**Finding a suitable band gap among crystals that contain zirconium**

This example searches 8 crystals that contain zirconium for a band gap of 3.1 eV, within 0.1 eV. Using VASP with PBEsol, we calculate the candidates one by one. These calculations start from structures that had been relaxed with r2SCAN, not with the method used for the values themselves. We start from the mean atomic mass, which is known for all candidates. It is listed here:

```
candidate        structure  mean atomic mass (u)
ZrCoBi        half-Heusler                 119.7
ZrNb2N3              P-3m1                  53.2
ZrPd4Si                P-6                  90.8
Ba3Zr2Te7           I4/mmm                 124.0
PbZrO3                P4mm                  69.3
ZrHf2TiO8              R3m                  52.0
ZrPd12Si3Ge2           P-6                  88.8
ZrSi2GeO8               P3                  29.0
```

Among crystals that contain zirconium, earlier results show a general pattern: where the mean atomic mass is higher, the band gap is mostly smaller. This helps guide the search. Our first choice is ZrPd4Si, and its band gap turns out to be 0.0 eV. Below the target: a lower mean atomic mass is needed, and ZrSi2GeO8, at 29.0 u, gives 4.7 eV. A linear estimate from the two most recent results suggests a mean atomic mass of roughly 50.0 u. The closest candidate left is ZrHf2TiO8, at 52.0 u, which yields 1.9 eV. After three runs, it is worth taking stock. The rule behind the search, together with the values computed so far, places the wanted mean atomic mass between 29.0 u and 52.0 u. None of the candidates left to try has a value in that interval, so the search stops at this point. Of the crystals computed, ZrHf2TiO8 came closest, at 1.9 eV.